Finding the strain along [111] under uniaxial stress that gives Ba2YNbO6 (Fm-3m) a target volume per atom

Using PBE in GPAW 26.7.0, we seek the strain along [111] under uniaxial stress for which the volume per atom of Ba2YNbO6 (Fm-3m) comes to 15.32 Å³, allowing a tolerance of 0.01 Å³. Runs were possible at -0.75, 0, +0.75 and +1.5 % and at no other settings, which limits the question to these points.

The search opens with a run at 0 %, which gives 15.37 Å³.

The value so far was too high. Because stretching a crystal usually gives it more volume, the next run used -0.75 %, which gave 15.32 Å³.

That is close enough to the target of 15.32 Å³, and the search is complete after two runs.